We wanted to find the share of Ti replaced by Nb at which the mean nearest-neighbour distance of Ti3Al5Co4 (Pm) came to 2.595 Å, within 0.004 Å, and answered this with r2SCAN calculations in the unnamed plane-wave code. Only 0, 33.3, 66.7 and 100 % were open to calculation, so the answer had to be chosen from among these values.

The search started with a run at 0 %, which gave 2.526 Å. With the first run at the end of the available range and its result too low, every remaining candidate lay on one side. We took 66.7 % next and obtained 2.565 Å. The result had moved towards the target without reaching it, so 100 % was tried next, with 2.596 Å as the result. The value was within the tolerance of the target, which ended the search.

Each of the runs above appears in the table below, listed in the order of calculation.

\begin{tabular}{lr}
\hline
share replaced (\%) & mean nearest-neighbour distance (Å) \\
\hline
0 & 2.526 \\
66.7 & 2.565 \\
100 & 2.596 \\
\hline
\end{tabular}